This memo describes a search for the biaxial strain in the (0001) plane at which SrCa2As2 (P-3m1) has a strain normal to the plane of -3.378 %, within 0.300 %. Each run is a calculation with PBEsol in Quantum ESPRESSO. Only the settings -2.4, -1.2, +1.2 and +2.4 % can be used for the calculations.

At +1.2 %, the first calculation gives -1.650 %. With the result too high, the choice of the next setting follows from the fact that a crystal that is stretched in a plane usually gets thinner across it. Running +2.4 % gives -3.570 %. With this result inside the tolerance, the search for -3.378 % is complete after two runs.